Search over thickness of a film with (10-10) faces for the ionisation energy of ZnTe (wurtzite)

ZnTe (wurtzite): the thickness of a film with (10-10) faces that gives an ionisation energy of 5.448 eV within 0.010 eV is sought. Each run uses WC in GPAW. Before this step, each structure was relaxed with PBE. The available settings are 3.8, 7.5, 11.3 and 15.1 Å, and no others can be run.

Run 1: 7.5 Å, result 5.324 eV. The value falls short of the target. A probe at 11.3 Å returns 5.268 eV. The result moved away from the target, so 3.8 Å, on the other side, is next: 5.446 eV. The target is met within tolerance after three runs. No further runs.

The table gives all runs described here, in chronological order.

```
thickness (Å),ionisation energy (eV)
7.5,5.324
11.3,5.268
3.8,5.446
```